Take TiPt3Se7S (Pm). Which pressure gives it a volume per atom of 21.11 Å³, to within 0.10 Å³? We'll find out by running r2SCAN+D3(BJ) in VASP. We can't pick any setting we like. We can run at 0, 1, 2, 3 and 4 GPa, and only there.

The first run is at 0 GPa, and it gives 21.39 Å³.

Right now we are too high. Here is the physics: pressure lowers the volume per atom. That points to 1 GPa. The result is 20.72 Å³.

We cannot meet the target of 21.11 Å³ with any setting. The two neighbours 0 GPa and 1 GPa bracket it. Each one misses. The closer one is 0 GPa, at 21.39 Å³. Straight-line interpolation gives about 0.4 GPa.